# Dependence of the density of YSc2Al2N5 (R3m) on biaxial strain in the (0001) plane

The biaxial strain in the (0001) plane required for YSc2Al2N5 (R3m) to have a density of 4.892 g/cm³, within a tolerance of 0.010 g/cm³, is found through a series of r2SCAN calculations in VASP. Calculations are available only at the settings -3, -2, -1 and 0 %.

The first run, at 0 %, gives 4.660 g/cm³.

The value obtained so far is too low. Since stretching a crystal usually lowers its density, the next run uses -1 %, which gives 4.737 g/cm³.

Following a straight line through the two latest results leads to about -3.0 %. The nearest setting, -3 %, produces 4.898 g/cm³.

With the result inside the tolerance, the search is complete after three runs.